Crystals that contain sodium: screening by formation energy

Calculations with PBE in Quantum ESPRESSO 7.5 are used to identify, among 9 crystals that contain sodium, a crystal with a formation energy of -2.13 eV/atom, within 0.07 eV/atom. Candidates are taken one at a time.

For each candidate, the mean nearest-neighbour distance has been determined in earlier calculations:

```
candidate     structure  mean nearest-neighbour distance (Å)
Na4H3I            Pm-3m                                2.847
NaTaO3              R3c                                2.063
Na2CuSbO4         P-6m2                                2.078
NaW3O9           P6/mmm                                1.988
Na4Tl3Cu          P-4m2                                3.148
NaCuO      half-Heusler                                2.316
Na2NbSbO6         Fm-3m                                2.144
Na3NbO8           I-42m                                1.768
Na2PtAs2           Cmcm                                2.754
```

For crystals that contain sodium, a larger mean nearest-neighbour distance has in earlier results usually been accompanied by a higher formation energy. The next candidate was selected accordingly.

The first calculation, for Na4H3I, yields a formation energy of -0.28 eV/atom.

To lower the result, a candidate with a smaller mean nearest-neighbour distance is selected: NaW3O9 (1.988 Å), giving -2.13 eV/atom.

Its value lies within the tolerance, and it is thus the crystal sought.